Target volume per atom within a group of crystals of space group P3m1

Among 15 crystals of space group P3m1, which one has a volume per atom of 7.463 Å³, within 0.700 Å³? r2SCAN calculations in the unnamed plane-wave code are run for one candidate at a time. Known mean atomic mass for each candidate:

```
candidate	mean atomic mass (u)
AlIn5As3P3	76.6
In3Sb2P	103.2
In2AsN	79.6
Zr3HfNb2N6	60.2
GaAlAs2	61.6
Hg3TeS2	132.2
Zn8SO7	41.7
In2Ni2Au	108.8
Al3GaP2N2	30.1
MgGePN	35.5
Zr2NbW3N6	75.9
ScGaBN3	27.9
B4PN3	14.5
V3Ga2WC2	62.5
VMoSiC	46.7
```

Among crystals of space group P3m1, those with a higher mean atomic mass mostly have a larger volume per atom. The search uses this.

In2AsN is calculated first. It gives 21.489 Å³. This is too high. The next candidate is B4PN3, whose mean atomic mass is lower, at 14.5 u. It gives 7.218 Å³. That matches 7.463 Å³. Search done after two runs.